The task is to find, among 14 single layers, a crystal with an ionisation energy of 4.7 eV, give or take 0.1 eV. We compute the candidates one by one with HSEsol in VASP 6.6.1. All crystal structures had been relaxed with PBE+D3(BJ) before these calculations. The table lists the band gap of each candidate from earlier calculations.

```json
[
  {"candidate": "SnO2", "band gap (eV)": 4.2},
  {"candidate": "Al2SeS", "band gap (eV)": 2.8},
  {"candidate": "GaSe", "band gap (eV)": 2.9},
  {"candidate": "SnS2", "band gap (eV)": 2.3},
  {"candidate": "SnSe2", "band gap (eV)": 1.4},
  {"candidate": "WMoSe4", "band gap (eV)": 2.1},
  {"candidate": "ZrHfSe4", "band gap (eV)": 1.0},
  {"candidate": "Zn2AsBr", "band gap (eV)": 0.9},
  {"candidate": "TiS3", "band gap (eV)": 1.1},
  {"candidate": "CdHgCl4", "band gap (eV)": 4.0},
  {"candidate": "Sb2Te3", "band gap (eV)": 1.2},
  {"candidate": "ZrS2", "band gap (eV)": 1.8},
  {"candidate": "MgAl2H8", "band gap (eV)": 5.9},
  {"candidate": "ZrSe2", "band gap (eV)": 1.0}
]
```

In single layers, a higher ionisation energy mostly goes with a larger band gap, according to earlier results. This guides the search.

First candidate: WMoSe4, with 5.7 eV. This is too high, so we pick a crystal with a smaller band gap: ZrHfSe4, at 1.0 eV. It gives 6.0 eV. Against the rule of thumb, ZrHfSe4 moves away from the target. The band gap is not all that matters. Since the result is too high, the next candidate has a smaller band gap: Zn2AsBr, at 0.9 eV, giving 4.7 eV. This is the crystal we wanted. We stop here.